I looked for the biaxial strain in the (001) plane at which MgCd2SnO4 (Pmm2) has a band gap of 1.72 eV, allowing 0.01 eV either way, using GLLB-SC in GPAW. For the structures themselves, I relied on an earlier relaxation with PBE. Please keep in mind that the runs are restricted to -1.6, -0.8, 0, +0.8 and +1.6 %.

At 0 %, the first calculation gave 1.84 eV. The result is too high, but a single run cannot indicate the direction. A second run at +1.6 % gave 1.95 eV. On a straight line through the two latest runs, the target falls at about -1.75 %. The run at -1.6 %, the closest available, gave 1.72 eV. As this is within the tolerance, no further runs were needed. The search took three runs in total.